Matching an ionisation energy specification within single layers

Question: which of 12 single layers has an ionisation energy of 5.68 eV, within 0.10 eV? The ionisation energy is calculated for one candidate at a time with PBEsol in VASP.

Below are the candidates with their band gap, obtained in earlier calculations.

```
candidate      band gap (eV)
ZnBi2S4                 1.15
IrMoSe4                 0.20
SbP                     0.25
Hf4PtSnS12              1.29
AlClO                   5.92
CdAsO3                  1.05
CdBi2S4                 1.06
In2Te5                  1.07
In3Te2S                 1.75
W3MoS8                  1.85
Mg2PbBr6                3.30
Zr2Hf2TeSe3S4           0.00
```

Earlier results for single layers show that those with a larger band gap mostly have a higher ionisation energy. This guides the choice of candidates.

A first calculation for Zr2Hf2TeSe3S4 returns 5.32 eV. Since the result falls short, SbP is chosen for its larger band gap of 0.25 eV. Result: 4.00 eV. Against expectation, SbP lands further from the target. Band gap alone does not decide the outcome, and the search goes on. With the result too low, the search moves to Mg2PbBr6, whose band gap is 3.30 eV, a larger value. It yields 6.76 eV. A straight line through the last two results puts the target at a band gap of about 2.11 eV. Of the remaining candidates, W3MoS8 comes nearest (1.85 eV), and it gives 5.77 eV. Since this crystal fits, the search stops after four runs.